The aim is to find the biaxial strain in the (100) plane at which the volume per atom of Ag2CO3 (P2_1/m) reaches 12.3 Å³, within 0.1 Å³. Calculations with PET-OMAD-S+D3(BJ) in UPET are used. The available settings are limited to 0, +1.5, +3 and +4.5 %.

The first run, at +1.5 %, gives 11.9 Å³. Because stretching a crystal usually gives it more volume, a value that is too low points to the next setting, +3 %. It gives 12.1 Å³.

A straight line through the last two runs reaches the target at about +4.5 %. The nearest available setting, +4.5 %, gives 12.3 Å³. The result is within tolerance, which ends the search after three runs.